# Setting the volume per atom of Be2SiSnP4 (I-4) by biaxial strain in the (001) plane

At which biaxial strain in the (001) plane does the volume per atom of Be2SiSnP4 (I-4) come to 18.58 Å³, within 0.03 Å³? Calculations with vdW-DF3-opt1 in Quantum ESPRESSO answer this. Only the settings 0, +1, +2 and +3 % can be run.

The first run, at 0 %, gives 18.15 Å³.

Stretching a crystal usually gives it more volume. With the value too low, this points to +2 % as the next setting. Result: 18.58 Å³. This satisfies the tolerance, so no further runs are needed. Total: two runs.